## Finding the right pressure for a chosen minimum direct gap in SnTeO4 (Cmmm)

For SnTeO4 (Cmmm), the aim is a minimum direct gap of 1.834 eV, within 0.007 eV. The question is what pressure gets there, and PBEsol calculations in GPAW 26.7.0 answer it. Here the choice is restricted: a run can be set up at 0, 5, 10 and 15 GPa, but nowhere else.

At 0 GPa, the starting point, the result is 1.771 eV. A shortfall at the very edge of the range tells us where not to look. The search therefore continues on the one remaining side with 5 GPa, which returns 1.836 eV. This lands close enough to the target of 1.834 eV, and the search stops there. Interpolated between the calculated points, the setting for exactly 1.834 eV comes to about 4.85 GPa.